## Finding the biaxial strain in the (001) plane at which NiPdGe2 (Pmn2_1) reaches a set density of states near the Fermi level

I search for the biaxial strain in the (001) plane that gives NiPdGe2 (Pmn2_1) a density of states near the Fermi level of 0.38 states/eV per atom (tolerance 0.01 states/eV per atom), calculating with r2SCAN+rVV10 in VASP. Before these calculations I had relaxed all crystal structures with r2SCAN. Runs are possible at -4.5, -3, -1.5 and 0 % only, so I have to work with those points.

First run at -1.5 %: 0.29 states/eV per atom.

Too low. With a single run I cannot tell the direction, so I make a second run at 0 %, which gives 0.27 states/eV per atom.

The value moved away from the target, so I switch to the other side, -3 %, and get 0.33 states/eV per atom.

A straight line through the last two runs reaches the target at about -5.5 %. The nearest available setting is -4.5 %, which gives 0.38 states/eV per atom.

That is within the tolerance, so I stop here after four runs.